## Biaxial strain in its plane required for a target maximum zone-centre phonon frequency without LO shift in GeS (single layer)

The biaxial strain in its plane at which the maximum zone-centre phonon frequency without LO shift of GeS (single layer) reaches 308.68 cm⁻¹, within 0.50 cm⁻¹, is sought by calculations with MACE-MPA-0 in MACE 0.3.16. Runs are restricted to -3, -1.5, 0, +1.5 and +3 %.

A first run is made at 0 % and gives 303.36 cm⁻¹. The value lies below the target. To establish the direction, a further run is made at -3 %, which gives 299.60 cm⁻¹.

A linear estimate from the last two runs places the target at about +4.2 %. The run is made at +3 %, the nearest available setting, and gives 308.65 cm⁻¹. With this, 308.68 cm⁻¹ is reached within the tolerance, and no further setting is tried.